Among 13 crystals that contain arsenic, the aim is to find one whose band gap is 0.95 eV, within 0.07 eV. Each candidate is calculated in turn with GLLB-SC using GPAW 26.7.0. The crystal structures had been relaxed with r2SCAN before these calculations.

Below, each candidate is listed with its mean atomic mass, which is known beforehand.

```json
[
  {"candidate": "OsAs2", "structure": "Pnnm", "mean atomic mass (u)": 113},
  {"candidate": "Al3GaSb2As2", "structure": "Pm", "mean atomic mass (u)": 68},
  {"candidate": "CaAs2C", "structure": "R-3m", "mean atomic mass (u)": 50},
  {"candidate": "Ga7BAs8", "structure": "Pm", "mean atomic mass (u)": 69},
  {"candidate": "Ge2As2Te3S2", "structure": "Cm", "mean atomic mass (u)": 82},
  {"candidate": "Al3InAs4", "structure": "Pmm2", "mean atomic mass (u)": 62},
  {"candidate": "AlIn2As3", "structure": "I-4m2", "mean atomic mass (u)": 80},
  {"candidate": "MgCdSi2As4", "structure": "I-4", "mean atomic mass (u)": 62},
  {"candidate": "Ga3As2P", "structure": "Cm", "mean atomic mass (u)": 65},
  {"candidate": "Cd2As3I", "structure": "C2/c", "mean atomic mass (u)": 96},
  {"candidate": "In2AsP", "structure": "Cm", "mean atomic mass (u)": 84},
  {"candidate": "Li3As", "structure": "Fm-3m", "mean atomic mass (u)": 24},
  {"candidate": "CaMg2As2", "structure": "P-3m1", "mean atomic mass (u)": 48}
]
```

In earlier results for crystals that contain arsenic, mean atomic mass and band gap have mostly moved in opposite directions, a higher mean atomic mass going with a smaller band gap. This helps decide which candidate to try.

The search starts with In2AsP, whose band gap comes out as 0.65 eV. Too low, so AlIn2As3 is tried next, with a lower mean atomic mass of 80 u. Its result is 0.91 eV. Since the value is within the tolerance, this crystal is the answer, and no further crystals need to be checked.